**Targeting a specified minimum direct gap in SiO2 (P6_3/mmc) through control of shear strain between [1-100] and [11-20]**

At what shear strain between [1-100] and [11-20] does SiO2 (P6_3/mmc) attain a minimum direct gap of 5.454 eV, to within 0.005 eV? Calculations with PBEsol in VASP are used to answer this. Within this study, a crystal can be evaluated at 0, +1.5, +3 and +4.5 % only.

The first run, at 0 %, gives 5.472 eV. The first run used the extreme setting, and the value it gave is too high. Only settings on one side of the range remain, so +3 % is tried next. It gives 5.420 eV. According to a linear estimate based on the last two runs, the target should be met at about +1.0 %. At +1.5 %, the nearest setting that can be used, the result is 5.457 eV. This agrees with the target of 5.454 eV within the tolerance, and the search ends after three runs.